The aim is to find the biaxial strain in the (11-20) plane that brings the density of states near the Fermi level of Mn3Co2O5 (R-3m) to 0.847 states/eV per atom, within 0.007 states/eV per atom. We answer this with PBE in VASP. The available settings are limited to -2.25, -1.5, -0.75 and 0 %.

The search begins at −2.25 %, which gives 0.793 states/eV per atom. Since the first run starts from the edge of the range and gives too low a value, the search can only move one way. The run with −1.5 % follows and gives 0.848 states/eV per atom. This satisfies the tolerance, and the search concludes. We interpolate between the calculated points and find that exactly 0.847 states/eV per atom lies near −1.514 %.